Question: which of 12 crystals of space group R3m has a formation energy of -2.18 eV/atom, within 0.08 eV/atom? The formation energy is calculated for one candidate at a time with PBEsol in Quantum ESPRESSO 7.5.

For guidance, the table gives the already known mean atomic mass of every candidate.

\begin{tabular}{lr}
\hline
candidate & mean atomic mass (u) \\
\hline
ZnHg4Te4Se & 146 \\
HfSnNO & 82 \\
CoNiSi2Ge2 & 53 \\
AlSbO3 & 39 \\
MgAlInO4 & 33 \\
ZnGa4As4S & 68 \\
SrMgTeSe & 80 \\
GePb3C4 & 93 \\
Zn3Be2TeS4 & 47 \\
Hf4CrCN4 & 83 \\
CdPb3Se3S & 125 \\
ZnPbSe2 & 108 \\
\hline
\end{tabular}

As earlier results for crystals of space group R3m show, a higher mean atomic mass usually means a higher formation energy. Candidates are chosen with this in mind.

First up is GePb3C4, at 1.28 eV/atom. With the result too high, the search moves to AlSbO3, whose mean atomic mass is 39 u, a lower value. It yields -2.13 eV/atom. That matches the target of -2.18 eV/atom, and the search ends after two runs.